Crystals that contain niobium: screening for a target density of states near the Fermi level

This entry records a search among 15 crystals that contain niobium for one with a density of states near the Fermi level of 1.377 states/eV per atom, to within 0.040 states/eV per atom. Candidates are calculated one after another using PBE in GPAW. The geometries were not relaxed in these calculations but taken from an earlier relaxation with PBEsol.

The mean atomic mass is already known for every candidate and is listed below.

| candidate | mean atomic mass (u) |
|---|---|
| NbSi2 (I4/mmm) | 49.7 |
| TaNbCo6 (P-6m2) | 78.4 |
| ZrTaNb2N4 (Pmm2) | 64.3 |
| NbZn2Fe (P4/mmm) | 69.9 |
| ZrNb2N3 (P-3m1) | 53.2 |
| TiTaNb2Ru4 (Amm2) | 102.4 |
| NbSn (P6_3mc) | 105.8 |
| NbCrSi (P-62m) | 57.7 |
| TaNb2C3 (R32) | 67.1 |
| Nb3In (Pm-3n) | 98.4 |
| TiNbN2 (P-6m2) | 42.2 |
| Nb2SiC (R-3m) | 56.5 |
| ScNbSn4 (F222) | 102.1 |
| Nb6AlSb (Pm-3) | 88.3 |
| TaNb3V2C3 (Cm) | 66.4 |

Among crystals that contain niobium, a higher mean atomic mass has in earlier results mostly gone with a higher density of states near the Fermi level, and the selection is made accordingly.

The first calculation, for TaNbCo6, yielded 0.913 states/eV per atom. Too low. Following the rule of thumb, TiTaNb2Ru4 was chosen next for its higher mean atomic mass of 102.4 u, and it gave 0.939 states/eV per atom. The value lies below the target. The next calculation was for NbSn, which has a higher mean atomic mass (105.8 u), and the result was 1.371 states/eV per atom. The result matches the target of 1.377 states/eV per atom, so this is the crystal that was looked for. The search took three runs.